Search among crystals that contain zinc for a target bulk modulus

Among 11 crystals that contain zinc, one with a bulk modulus of 55.56 GPa (tolerance 2.00 GPa) is sought. Candidates are calculated one by one using r2SCAN+D3(BJ) in the unnamed plane-wave code. Starting point: mean nearest-neighbour distance per candidate, from earlier calculations.

| candidate | mean nearest-neighbour distance (Å) |
|---|---|
| K2MgZnF6 (Fm-3m) | 2.1502 |
| ZnSn2O3 (P2_1/m) | 2.0643 |
| ZnS (P6_222) | 2.3607 |
| MgZnH4O4 (C2/m) | 1.1863 |
| Zn3TeS2 (I-4m2) | 2.3931 |
| ZnHgTeSe (R3m) | 2.5417 |
| Sc3ZnGaCdO8 (R3m) | 2.0321 |
| Zn3Hg3Te2Se3S (P31m) | 2.4919 |
| Zn3CdS4 (P-43m) | 2.3565 |
| ZnI2 (P4_2/nmc) | 2.6222 |
| Zn3CdTe4 (P-43m) | 2.6634 |

For crystals that contain zinc, earlier results link a larger mean nearest-neighbour distance to a mostly lower bulk modulus. The next candidate is chosen on that basis.

The search begins with ZnI2, for which the result is 15.64 GPa.

The result is too low. K2MgZnF6, with a smaller mean nearest-neighbour distance (2.1502 Å), follows and gives 83.51 GPa.

Linear estimate from the last two points: mean nearest-neighbour distance about 2.3446 Å. The closest remaining candidate is Zn3CdS4, at 2.3565 Å, which yields 76.08 GPa.

Above target. The next candidate, ZnHgTeSe, has a larger mean nearest-neighbour distance of 2.5417 Å and returns 52.06 GPa.

A straight line through the last two results puts the target at a mean nearest-neighbour distance of about 2.5147 Å. Of the remaining candidates, Zn3Hg3Te2Se3S (2.4919 Å) is nearest. It gives 55.27 GPa.

The search ends here with this crystal. Total: five runs.